The target is a formation energy of −0.83 eV/atom ± 0.02 eV/atom for Hf3Nb5N8 (Amm2). The share of N replaced by C is varied, and each setting is evaluated with PBE in VASP. Calculations are available only at 0, 25, 62.5, 87.5 and 100 %.

An initial calculation at 62.5 % resulted in −1.01 eV/atom. The value falls short of the target, and with a single point the direction of change is unknown. A second calculation at 0 % gave −1.32 eV/atom.

A straight line through the last two runs reaches the target at about 99 %. The nearest available setting, 100 %, gave −0.77 eV/atom. From a straight line through the last two points, the target is expected at approximately 89 %, so the nearest available setting, 87.5 %, was used next, giving −0.87 eV/atom. Neither 87.5 % nor 100 % gives a result within the tolerance of the target, although −0.83 eV/atom lies between the two. No further settings are available between them. The best result is −0.87 eV/atom, obtained with 87.5 %, and the target corresponds to about 92 % on a straight line between the two results.